# Finding the pressure at which PbTiO3 (cubic perovskite) has the desired density

The task is to find the pressure that gives PbTiO3 (cubic perovskite) a density of 8.972 g/cm³ within 0.020 g/cm³. Each run is an LDA calculation in CP2K. Calculations can only be done at 0, 2.5, 5 and 10 GPa.

At 2.5 GPa, the first calculation gives 8.693 g/cm³. So far the value is too low. The next setting follows from the fact that pressure raises the density, which points to 10 GPa. Its result is 8.977 g/cm³. The value is acceptably close to 8.972 g/cm³, so no further runs are needed. Interpolated, the exact target of 8.972 g/cm³ corresponds to about 9.87 GPa.